**Biaxial strain in the (001) plane as a handle on the volume per atom of WSiGe2O8 (Immm)**

At which biaxial strain in the (001) plane does the volume per atom of WSiGe2O8 (Immm) come to 9.9 Å³, within 0.1 Å³? Calculations with LDA in SIESTA answer this. The settings that can be run are -2.4, -1.2, 0, +1.2 and +2.4 %, and nothing in between.

The first run, at 0 %, gives 9.5 Å³. So far the result is too low, and it is known that stretching a crystal usually gives it more volume. The search therefore continues with +1.2 % and obtains 9.7 Å³. The last two runs, joined by a straight line, point to about +2.4 %. At +2.4 %, the nearest setting available, the result is 9.9 Å³. That is close enough to 9.9 Å³ to lie within the tolerance, so the search stops after three runs.

For reference, here are the runs just described, listed in the order in which they were done.

```
strain (%)	volume per atom (Å³)
0	9.5
1.2	9.7
2.4	9.9
```